Target: a band gap of 4.895 eV ± 0.100 eV, among 9 crystals of space group C2/m that contain chlorine. Each band gap is calculated individually with HSE06@PBE in GPAW 26.7.0. All calculations start from structures relaxed with PBE+D3(BJ).

The candidates and their known mean atomic masses are listed here.

```
candidate    mean atomic mass (u)
Mg2BrCl3                     39.1
Mg2ZnCl6                     36.3
ZnCd2Cl6                     55.9
CaMg2Cl6                     33.5
ZnCdCl4                      53.3
BiCl3                        78.8
YCl3                         48.8
Zr2Hg2P3Cl3                  78.3
AlCl3                        33.3
```

The choice of candidate follows a trend seen in earlier results for crystals of space group C2/m that contain chlorine: a higher mean atomic mass mostly comes with a smaller band gap.

1. The first candidate is YCl3, with a band gap of 6.097 eV.
2. Above the target, so the search turns to a higher mean atomic mass. ZnCd2Cl6, at 55.9 u, yields 4.924 eV.

This is the crystal the search was looking for.